Using FLEUR at the PBE level, we calculate the band gap of 10 crystals of space group P3m1 one at a time until a value of 1.323 eV, within 0.060 eV, is found. Prior to these calculations, all structures were relaxed using LDA.

The mean atomic mass, already known for every candidate, is listed below.

| candidate | mean atomic mass (u) |
|---|---|
| LaMn2BiSb | 116 |
| Ta3Co8Mo | 93 |
| Ga2AsP | 61 |
| MgZn3O4 | 36 |
| Al4GaInN6 | 31 |
| ScGaN2 | 36 |
| InAgAu3 | 163 |
| CoNiRuSi6 | 43 |
| Zn5CdTe6 | 100 |
| Al2SbP3 | 45 |

For crystals of space group P3m1, earlier data suggest that the band gap is mostly smaller where the mean atomic mass is higher, which is used to direct the search.

The search starts with Ta3Co8Mo, yielding 0.000 eV. As this falls short of the target, a crystal with a lower mean atomic mass is chosen next: Al4GaInN6, with 31 u, which gives 1.576 eV. From a linear estimate through the last two points, the target should lie at a mean atomic mass of approximately 41 u. We therefore calculate CoNiRuSi6 (43 u), the nearest remaining candidate, obtaining 0.000 eV. The result is below the target, so MgZn3O4, with a lower mean atomic mass of 36 u, is calculated next and gives 1.297 eV. Agreement with 1.323 eV is achieved within the tolerance, identifying this crystal as the one sought.